Adjusting the biaxial strain in the (001) plane to reach a target density in WMo3 (P2/m)

Using EAM in LAMMPS 22 Jul 2025, I searched for the biaxial strain in the (001) plane at which the density of WMo3 (P2/m) equals 12.215 g/cm³, within a tolerance of 0.020 g/cm³. As it stands, we can compute results at -0.75, 0, +0.75 and +1.5 % and at no other settings.

The first run, at 0 %, gave 12.432 g/cm³. It is known that stretching a crystal usually lowers its density. As the value was too high, the next run used +1.5 %, and the result was 12.221 g/cm³. With this result the target is met within the tolerance, after two runs.